The task is to find a crystal among 13 films with (110) faces that contain nitrogen whose ionisation energy is 5.439 eV. A deviation of 0.090 eV is allowed. We calculate one candidate after another with PBEsol in Quantum ESPRESSO.

We start from known values. The table shows the mean nearest-neighbour distance of each candidate, taken from earlier calculations.

| candidate | crystal structure | film | mean nearest-neighbour distance (Å) |
|---|---|---|---|
| In2AsN(110) | – | 9 Å, N at the surface | 2.29 |
| AlIn2N3(110) | – | 11 Å, Al at the surface | 2.01 |
| Ga5In2N7(110) | – | 11 Å, In at the surface | 1.96 |
| ZrNF(110) | half-Heusler | 3.6 Å | 2.04 |
| InAlN2(110) | I-42d | 10.0 Å | 1.92 |
| Sc4GaN5(110) | C2/m | 5.9 Å | 1.99 |
| GaAlN2(110) | P4/mmm | 10.3 Å | 2.05 |
| GaN(110) | zinc blende | 7.9 Å | 1.90 |
| Sc4AlN5(110) | I4/m | 4.9 Å | 2.03 |
| ScAlN2(110) | P4/mmm | 4.3 Å | 2.04 |
| YScN2(110) | P4/mmm | 7.0 Å | 2.25 |
| Sc3Al2N5(110) | C2/m | 11.6 Å | 2.00 |
| Ge2N2O(110) | Cmc2_1 | 9.8 Å | 1.78 |

Among films with (110) faces that contain nitrogen, a larger mean nearest-neighbour distance mostly goes with a lower ionisation energy. This is known from earlier results. It guides the choice of candidates.

First comes In2AsN(110). The calculated ionisation energy is 4.840 eV. We are below the target. Next is GaAlN2(110), with a smaller mean nearest-neighbour distance of 2.05 Å. Its result is 4.394 eV. Against the rule of thumb, GaAlN2(110) moved the result away from the target. So the mean nearest-neighbour distance does not explain everything. The search continues. We are below the target. Next is InAlN2(110), with a smaller mean nearest-neighbour distance of 1.92 Å. Its result is 5.391 eV. InAlN2(110) meets the target with 5.391 eV. The search took three runs.